At what share of Th replaced by Y does the maximum zone-centre vibration frequency of ThN (rock salt) come to 372.6 cm⁻¹, within 2.0 cm⁻¹? The runs below, done with r2SCAN in VASP, answer this. I should say that runs are possible at 0, 25, 50, 75 and 100 % and at nothing in between.

The first setting tried was 25 %, and it gave 367.1 cm⁻¹. That is too low, and from one run alone it isn't clear which way to go, so the second run was at 0 %. It gave 358.4 cm⁻¹. Drawing a straight line through the last two results puts the target at roughly 41 %. The closest setting I could use was 50 %, and it gave 372.4 cm⁻¹. That meets the target within the tolerance, so there was no need to go further. In all, the search used three runs.

For reference, this is the full list of runs, in the same order as they were carried out.

```json
[
  {"share replaced (%)": 25, "max. vibration at Γ (cm⁻¹)": 367.1},
  {"share replaced (%)": 0, "max. vibration at Γ (cm⁻¹)": 358.4},
  {"share replaced (%)": 50, "max. vibration at Γ (cm⁻¹)": 372.4}
]
```